Using PBEsol in Quantum ESPRESSO 7.5, I looked for the biaxial strain in the (11-20) plane at which the strain normal to the plane of MgAl2C2 (P-3m1) equals 0.69 % to within 0.07 %. Only the following settings could be computed: -1.6, -0.8, +0.8 and +1.6 %.

I began with -0.8 %, which gives 0.34 %. So far the value was too low. It is well established that a crystal that is stretched in a plane usually gets thinner across it, so the next setting to try was -1.6 %, and it gave 0.70 %. That is close enough to the target of 0.69 %, so the search ends after two runs.